Among 9 cadmium-doped crystals, we look for one with a maximum gap near the Fermi level of 2.50 eV within 0.09 eV, calculating candidates one at a time with rev-vdW-DF2 in VASP.

The distance to the site's neighbours of each candidate, known from earlier calculations, is listed below.

| candidate | crystal structure | defect | mean distance to neighbours (Å) |
|---|---|---|---|
| CrCl3 | R-3 | Cd-doped, cell of 32 atoms | 2.60 |
| Ga2In2Te3S | P3m1 | Cd-doped, cell of 32 atoms | 2.81 |
| BiSb3Te5Se | R3m | Cd-doped, cell of 30 atoms | 3.06 |
| MnPS3 | C2/m | Cd-doped, cell of 30 atoms | 2.71 |
| AgNO2 | Imm2 | Cd-doped, cell of 32 atoms | 2.39 |
| Sb2Te3 | R-3m | Cd-doped, cell of 35 atoms | 3.07 |
| Li2O | antifluorite | Cd-doped, cell of 48 atoms | 2.32 |
| ScAlSe3 | P3m1 | Cd-doped, cell of 35 atoms | 2.64 |
| BiSbTe2Se | Cm | Cd-doped, cell of 30 atoms | 3.04 |

Earlier results for cadmium-doped crystals show that those with a larger distance to the site's neighbours mostly have a smaller maximum gap near the Fermi level, which guides the choice.

Cd-doped MnPS3 comes first and gives 0.94 eV. The value falls short of the target, so Cd-doped Li2O, with a smaller distance to the site's neighbours of 2.32 Å, comes next and gives 3.08 eV. From the last two results, a straight line suggests a distance to the site's neighbours of about 2.43 Å. Cd-doped AgNO2, with 2.39 Å, is nearest among the rest and gives 0.98 eV. Based on the results so far and the search rule, the wanted crystal should have a distance to the site's neighbours between 2.32 Å and 2.39 Å, but none of the untried candidates falls in this range. The closest result was that of Cd-doped Li2O, 3.08 eV.